Here the goal is a Fermi velocity of 5.20 ×10⁵ m/s, to within 0.40 ×10⁵ m/s, and the candidates are 10 elemental crystals. Using PBE+D2 in Quantum ESPRESSO, we calculate them one at a time. We can start from earlier results, which give the following values of volume per atom for the candidates.

```
candidate  structure  volume per atom (Å³)
Sn          I4_1/amd                 27.00
Co               fcc                 10.44
Sn               fcc                 29.49
Co               hcp                 10.35
Ag               fcc                 17.36
Ni               fcc                 10.35
Ag          P6_3/mmc                 17.58
Ru               hcp                 13.31
Se              C2/m                 22.31
Se             Pm-3m                 21.88
```

Past results for elemental crystals point the way, since a larger volume per atom in these crystals has mostly come with a higher Fermi velocity.

Our first calculation, for Co (hcp), gives 3.44 ×10⁵ m/s.

That is too low, so the next pick has a larger volume per atom: Ru, at 13.31 Å³. It gives 6.63 ×10⁵ m/s.

A straight line through the last two results puts the target at a volume per atom of about 11.98 Å³. Of the crystals left, Co (fcc) comes closest, at 10.44 Å³, and it gives 3.89 ×10⁵ m/s.

So the search closes without a find. To reach the target of 5.20 ×10⁵ m/s, the guiding rule and the numbers gathered so far call for a volume per atom between 10.44 Å³ and 13.31 Å³. None of the candidates left to try sits there, and the nearest value we saw was 3.89 ×10⁵ m/s, for Co (fcc).